**Search among crystals of space group P-31m for a given volume per atom**

The task is to find, among 10 crystals of space group P-31m, one whose volume per atom is 24.25 Å³ within 1.00 Å³. Calculations use PET-OMat-S+D3(BJ) in UPET, one crystal at a time. Known mean atomic masses of the candidates:

\begin{tabular}{lr}
\hline
candidate & mean atomic mass (u) \\
\hline
MgSn2Br6 & 82.3 \\
YI3 & 117.4 \\
MgSn2I3Br3 & 98.0 \\
BiI3 & 147.4 \\
CaSb2O6 & 42.2 \\
Sc6GaIn2N9 & 38.6 \\
Zr2PtS6 & 63.3 \\
Zr2HfS6 & 61.5 \\
AsI3 & 113.9 \\
SbI3 & 125.6 \\
\hline
\end{tabular}

The choice is guided by earlier results for crystals of space group P-31m: where the mean atomic mass is higher, the volume per atom is mostly larger as well.

MgSn2I3Br3 is run first and yields 34.46 Å³. Too high. Next comes Zr2PtS6, with a lower mean atomic mass of 63.3 u, giving 20.91 Å³. A straight line through the last two results puts the target at a mean atomic mass of about 71.9 u. Of those left, MgSn2Br6 comes nearest (82.3 u) and gives 31.08 Å³. No match found. The expected mean atomic mass runs from 63.3 u to 82.3 u, based on the results so far and the search rule. No untried candidate lies in this interval. The nearest result was that of Zr2PtS6, at 20.91 Å³.